We require the pressure that brings the volume per atom of Ge5Sn3 (Pm) to 27.919 Å³ (tolerance 0.050 Å³). Runs were made with UPET at the PET-OMat-S level. Runs are limited to 0, 0.5, 1 and 2 GPa, and no intermediate settings are available.

The first run, at 2 GPa, gives 27.393 Å³.

The result stands too low, and pressure lowers the volume per atom. On that basis 0.5 GPa is chosen next and gives 28.189 Å³.

A straight line through the last two runs suggests 1.01 GPa. The nearest setting that can be used is 1 GPa, giving 27.909 Å³.

The value falls within tolerance, which concludes the search after three runs.